This search concerns CsRbPtCl6 (F-43m): which thickness of a film with (110) faces brings its mean nearest-neighbour distance to 2.6151 Å, within 0.0006 Å? Each run is a calculation with PBE in VASP 6.6.1. The available settings are limited to 3.7, 7.4, 11 and 14.7 Å, and no runs can be made at other values.

The initial run at 3.7 Å gives a value of 2.5887 Å. Since the first run was made at an extreme setting and returned a value that was too low, the search can continue in one direction only. The next run used 11 Å and gave 2.6138 Å. The last step went the right way but not far enough, so the next run is at 14.7 Å. It gives 2.6153 Å. The target is 2.6151 Å, and this result falls within the tolerance. The search ends after three runs.

All runs described above are listed below in the order in which they were made.

| thickness (Å) | mean nearest-neighbour distance (Å) |
|---|---|
| 3.7 | 2.5887 |
| 11 | 2.6138 |
| 14.7 | 2.6153 |